**The formation energy of crystals that contain barium: locating a match**

Among 13 crystals that contain barium, which one has a formation energy of -0.6610 eV/atom (within 0.1000 eV/atom)? We compute candidates singly with r2SCAN in VASP.

For each candidate, the mean atomic mass is already known:

| candidate | structure | mean atomic mass (u) |
|---|---|---|
| BaSrHfTiO6 | Pmm2 | 55 |
| BaHfAs2O8 | P-3m1 | 49 |
| BaIrGe | P4/nmm | 134 |
| BaAg2O2 | P-3m1 | 77 |
| Ba2YTaO6 | P4/mmm | 64 |
| BaPdO3 | P6_3/mmc | 58 |
| BaBe2As2 | I4/mmm | 61 |
| BaSrZrSnO6 | I-4 | 53 |
| Ba3CaF8 | Pm-3m | 50 |
| Ba2IrO4 | I4/mmm | 76 |
| BaCaZrNbO6 | Cm | 46 |
| Ba2ZrTiO6 | P4mm | 51 |
| BaCaAsI | Pmm2 | 95 |

Earlier results for crystals that contain barium show that those with a higher mean atomic mass mostly have a higher formation energy. We use this to guide the choice.

First we compute BaCaZrNbO6 and find a formation energy of -3.3112 eV/atom.

Too low, so we turn to a higher mean atomic mass and pick BaCaAsI (95 u). The result is -1.4079 eV/atom.

We need a higher mean atomic mass and take BaIrGe, with 134 u. It returns -0.6898 eV/atom.

That matches the target -0.6610 eV/atom within the tolerance, and the search stops at this crystal after three runs.